**Search over strain along [001] under uniaxial stress for a chosen volume per atom in Pb2TeS (C2/m)**

Aim: find the strain along [001] under uniaxial stress at which Pb2TeS (C2/m) has a volume per atom of 29.286 Å³, within 0.030 Å³. Calculations with PBEsol in VASP 6.6.1. The calculations can be done at -3, -1.5, 0, +1.5 and +3 % and at no other settings.

Initial setting 0 %. Result: 29.438 Å³.

Current value: too high. Since stretching a crystal usually gives it more volume, the next setting is -1.5 %. Result: 29.282 Å³.

That meets the target: at -1.5 %, 29.282 Å³, after two runs.

Exactly 29.286 Å³ would lie at about -1.46 %, interpolated from the runs.